For GaInSeS (P-6m2), the aim is to find the strain along [1-100] under uniaxial stress at which the band gap becomes 1.438 eV, within 0.010 eV. This was done with HSE06@PBE, using GPAW 26.7.0. These values were computed on structures that had already been relaxed with PBE+D3(BJ). Keep in mind that we can run it at -3, -2, -1 and 0 %, and at no other setting.

The first run, at −3 %, gave 1.501 eV. Next comes −1 %, with a result of 1.370 eV. The reason for this choice is that the first run, at an end of the available settings, gave a value that was too high, which leaves only one side open. Going by a straight line through the last two points, the target should be reached near −2.0 %. The nearest available setting, −2 %, gave 1.441 eV. That meets the target within the tolerance, so there was no need to go further. In all, the search used three runs.